Among 9 films that contain selenium, which one has an electron affinity of 4.99 eV, within 0.06 eV? We calculate the electron affinity one candidate at a time with PBEsol in ABINIT.

Each candidate's mean nearest-neighbour distance is already known from earlier calculations, and the table below lists them:

| candidate | crystal structure | film | mean nearest-neighbour distance (Å) |
|---|---|---|---|
| Zn2SeO(110) | – | 8 Å, O at the surface | 2.09 |
| Zn2SeS(110) | – | 8 Å, S at the surface | 2.32 |
| Zn5Se3S2(110) | – | 10 Å, S at the surface | 2.34 |
| Li2Se(111) | antifluorite | 13.7 Å | 2.55 |
| ZnSe(110) | – | 10 Å, Se at the surface | 2.40 |
| Zn5Se3O2(110) | – | 10 Å, O at the surface | 2.17 |
| Ti3Se2O4(001) | – | 7 Å, Se at the surface | 2.03 |
| Zn2TeSe(110) | – | 8 Å, Te at the surface | 2.43 |
| Mg3Te2Se(110) | – | 12 Å, Se at the surface | 2.73 |

Among earlier results for films that contain selenium, those with a larger mean nearest-neighbour distance mostly have a smaller electron affinity, so that is what guides the choice here.

We start with Zn2TeSe(110), and its electron affinity comes out as 3.38 eV. The value is too low. The next choice is therefore Zn2SeO(110), which has a smaller mean nearest-neighbour distance of 2.09 Å, and its result is 4.96 eV. So this is the crystal we were looking for.